Among 9 crystals of three elements, one is sought whose effective electron mass lies within 0.040 mₑ of 0.188 mₑ. Candidates are calculated one after the other, using PW91 in Quantum ESPRESSO. The table lists the minimum direct gap of each candidate, taken from earlier calculations.

```
candidate  structure  minimum direct gap (eV)
InBN2           P3m1                     0.80
ScAlN2          R-3m                     2.60
MgSnAs2        I-42d                     0.37
BaLiBi         P-6m2                     0.40
MgSiAs2        I-42d                     1.27
NbCu3Se4       P-43m                     1.80
VCu3Se4        P-43m                     1.17
Zn3SeS2         P3m1                     1.41
Ga2AsP         P-4m2                     0.77
```

Earlier data on crystals of three elements link the minimum direct gap to the effective electron mass. A larger minimum direct gap there mostly means a larger effective electron mass. This directs the search.

First candidate: ScAlN2, with an effective electron mass of 0.381 mₑ. Above the target. The search turns to NbCu3Se4, whose minimum direct gap is 1.80 eV, a smaller value. Its result is 1.105 mₑ. NbCu3Se4 did not behave as the rule of thumb expects. Its result went further from the target. So the minimum direct gap alone does not decide. Since the last result was too high, a candidate with a smaller minimum direct gap was taken. For Ga2AsP (0.77 eV), 0.051 mₑ was obtained. A linear estimate from the last two results gives a minimum direct gap of about 0.90 eV. The closest remaining candidate is InBN2, at 0.80 eV. The result is 0.167 mₑ. This crystal is the match. The search took four runs.